Reaching a target lattice parameter a in AlCo (CsCl type) by varying the share of Co replaced by Ni

We want the share of Co replaced by Ni at which AlCo (CsCl type) has a lattice parameter a of 2.854 Å. A deviation of up to 0.002 Å is acceptable. The calculations use PBEsol in the unnamed plane-wave code. Runs are available only at 0, 25, 50, 75 and 100 %.

At 100 %, the first run yields 2.862 Å. The first run used an extreme setting. Its value is too high. Only settings on one side remain. The next run uses 50 %. It gives 2.846 Å.

A straight line through the last two runs reaches the target at about 75 %. The nearest available setting is 75 %. It gives 2.855 Å. The target was 2.854 Å. This result lies within the tolerance, so we stop after three runs.